The surface energy of 12 films with (010) faces that contain molybdenum is calculated one by one with MACE-MPA-0 in MACE until one comes to 2.71 J/m² within 0.06 J/m². Earlier calculations give the mean nearest-neighbour distance of each candidate, listed below.

| candidate | crystal structure | film | mean nearest-neighbour distance (Å) |
|---|---|---|---|
| W3Mo(010) | Cmmm | 9.0 Å | 2.7057 |
| WMo2(010) | Fmmm | 11.1 Å | 2.7054 |
| MoP2(010) | Cmc2_1 | 11.2 Å | 2.2633 |
| W2MoSi6(010) | Fmmm | 3.9 Å | 2.4940 |
| TiNbMo2(010) | Imm2 | 6.7 Å | 2.6898 |
| W3MoSi8(010) | Cmmm | 7.9 Å | 2.5614 |
| HfMoSi(010) | Pnma | 5.2 Å | 2.5873 |
| Zr3Ru2MoSi3(010) | Amm2 | 11.8 Å | 2.5692 |
| W3Mo2Si10(010) | Fmmm | 7.8 Å | 2.5656 |
| TiMo3N2(010) | Imm2 | 8.4 Å | 2.0753 |
| AgMo(010) | P2_1/m | 6.1 Å | 2.5721 |
| Mo2C(010) | Pbcn | 6.0 Å | 2.0672 |

Within films with (010) faces that contain molybdenum, earlier data link a larger mean nearest-neighbour distance with a higher surface energy in most cases. This guides the choice, and the rule is not applied beyond films with (010) faces that contain molybdenum.

The search begins with TiNbMo2(010), whose surface energy comes out at 2.42 J/m². This is too low, so a crystal with a larger mean nearest-neighbour distance is next: W3Mo(010), with 2.7057 Å. It gives 3.17 J/m². The next candidate, WMo2(010), has a smaller mean nearest-neighbour distance of 2.7054 Å and gives 2.94 J/m². The search did not find the wanted crystal. Its mean nearest-neighbour distance should fall between 2.6898 Å and 2.7054 Å, going by the rule followed and the results from three runs. No candidate left untried lies in that interval. The closest result was for WMo2(010), with 2.94 J/m².